## Biaxial strain in the (0001) plane needed for a given volume per atom in Cs4CdNi3F12 (R-3m)

Cs4CdNi3F12 (R-3m): the biaxial strain in the (0001) plane that gives a volume per atom of 16.937 Å³ within 0.050 Å³ is sought. Each run uses PBEsol in GPAW. Only 0, +1.2, +2.4 and +3.6 % are open for calculation.

Run 1: 0 %, result 16.351 Å³. Current result: too low. Because stretching a crystal usually gives it more volume, +1.2 % is the setting to try next. The run gives 16.596 Å³. Straight-line estimate: +2.9 %. Next run at +2.4 %, the nearest available, returns 16.845 Å³. Moving further in the same direction, to +3.6 %: 17.098 Å³. No setting meets the target. +2.4 % and +3.6 % are neighbours, and 16.937 Å³ lies between their results, but neither result is within tolerance. The closest is +2.4 % at 16.845 Å³. A straight line between the two results reaches 16.937 Å³ at about +2.8 %.

Runs so far, in the order they were carried out:

```
strain (%)  volume per atom (Å³)
0                         16.351
1.2                       16.596
2.4                       16.845
3.6                       17.098
```